# Identification of a crystal with a specified density among crystals of space group P4mm

The density of 8 crystals of space group P4mm is computed candidate by candidate at the PBEsol level in VASP until a value of 5.243 g/cm³ within 0.090 g/cm³ is obtained. Known values of the mean atomic mass are given for all candidates in the following table.

| candidate | mean atomic mass (u) |
|---|---|
| Al9AgIrRu | 53.67 |
| TiGe2SnO6 | 40.78 |
| YSc4InN6 | 38.97 |
| CdSnTeSe | 109.42 |
| Ca2TiSnO6 | 34.27 |
| SrMg2N2 | 32.85 |
| Mg2ZnCdO4 | 36.30 |
| HfNbPb2O6 | 78.18 |

Earlier results for crystals of space group P4mm show that a higher mean atomic mass mostly goes with a higher density, and this trend is used to guide the choice of candidates.

The search begins with HfNbPb2O6, for which a density of 9.531 g/cm³ is calculated. As the result is too high, SrMg2N2 is calculated next, its mean atomic mass of 32.85 u being lower. It yields 3.366 g/cm³. From a straight line through the two most recent results, a mean atomic mass of about 46.65 u is expected to meet the target. TiGe2SnO6 (40.78 u) comes closest among those left and gives 5.271 g/cm³. This result is within the tolerance, so this crystal was identified as the one sought.